## Matching a target density of states near the Fermi level across crystals that contain selenium

This search asks which of 15 crystals that contain selenium has a density of states near the Fermi level of 0.288 states/eV per atom, within 0.030 states/eV per atom. We calculate the density of states near the Fermi level with rev-vdW-DF2 in Quantum ESPRESSO, one candidate at a time.

Earlier calculations supply these values of the mean nearest-neighbour distance for the candidates:

<table>
<tr><th>candidate</th><th>structure</th><th>mean nearest-neighbour distance (Å)</th></tr>
<tr><td>MoSnSe4</td><td>P-6m2</td><td>2.657</td></tr>
<tr><td>ReWSe4</td><td>P-6m2</td><td>2.536</td></tr>
<tr><td>TiMoTe3Se</td><td>P3m1</td><td>2.698</td></tr>
<tr><td>Fe2SeS</td><td>P4mm</td><td>2.188</td></tr>
<tr><td>Co2SeSO</td><td>P-6m2</td><td>2.174</td></tr>
<tr><td>GaSe</td><td>rock salt</td><td>2.753</td></tr>
<tr><td>ZnGeSe</td><td>P3m1</td><td>2.673</td></tr>
<tr><td>Hf2TaSe6</td><td>P-3m1</td><td>2.648</td></tr>
<tr><td>TaSe2</td><td>CdI2 type</td><td>2.603</td></tr>
<tr><td>NbMoSe3S</td><td>P3m1</td><td>2.532</td></tr>
<tr><td>HgGeSe</td><td>P3m1</td><td>2.780</td></tr>
<tr><td>Cu2SeI2</td><td>Pmmm</td><td>2.445</td></tr>
<tr><td>NbSeS</td><td>P-3m1</td><td>2.520</td></tr>
<tr><td>Cd3SnTe2Se2</td><td>P4mm</td><td>2.882</td></tr>
<tr><td>ReTeSe</td><td>P-6m2</td><td>2.623</td></tr>
</table>

Earlier results for crystals that contain selenium show that those with a larger mean nearest-neighbour distance mostly have a lower density of states near the Fermi level. This guides the choice among the candidates.

1. First, we calculate MoSnSe4 and obtain 0.329 states/eV per atom.
2. Too high, so we choose TiMoTe3Se, whose mean nearest-neighbour distance is larger at 2.698 Å. Its result is 0.356 states/eV per atom.
3. Contrary to the rule of thumb, TiMoTe3Se moves the result away from the target, so the mean nearest-neighbour distance does not tell the whole story. To bring the value down, the next candidate is GaSe, with a larger mean nearest-neighbour distance of 2.753 Å. It gives 0.430 states/eV per atom.
4. The rule of thumb fails for GaSe, whose result moves away from the target. Other factors besides the mean nearest-neighbour distance matter. Since the value is too high, we move to a larger mean nearest-neighbour distance and calculate Cd3SnTe2Se2 (2.882 Å), which yields 0.277 states/eV per atom.

The result falls within the tolerance of the target, so this crystal is the one sought, found after four runs.